### Selection of a crystal from crystals of space group P3m1 for a set elastic constant C12

The aim was to find which of 10 crystals of space group P3m1 had an elastic constant C12 of 185 GPa, within 6 GPa. The elastic constant C12 was calculated with SevenNet-l3i5 in SevenNet for one candidate at a time. Previously calculated values of the mean nearest-neighbour distance for the candidates were as follows.

```
candidate,mean nearest-neighbour distance (Å)
GaInAsN,2.164
NbSi7C8,1.910
Mg3Cd3SeS5,2.521
Ti2Nb3WN6,2.154
ScGaInN3,2.242
InCoAu2Bi,2.763
YScAlN3,2.211
Mg2Cd2SeS3,2.531
Zr3VMo2N6,2.208
TiAl2Ni,2.570
```

Earlier results for crystals of space group P3m1 showed that those with a larger mean nearest-neighbour distance mostly had a lower elastic constant C12, and this guided the choice of candidates. The search began with ScGaInN3, which gave an elastic constant C12 of 159 GPa. The value lay below the target, so the search moved to a smaller mean nearest-neighbour distance. For Ti2Nb3WN6, with 2.154 Å, the calculation gave 183 GPa. With this result the search was complete, as the crystal met the target.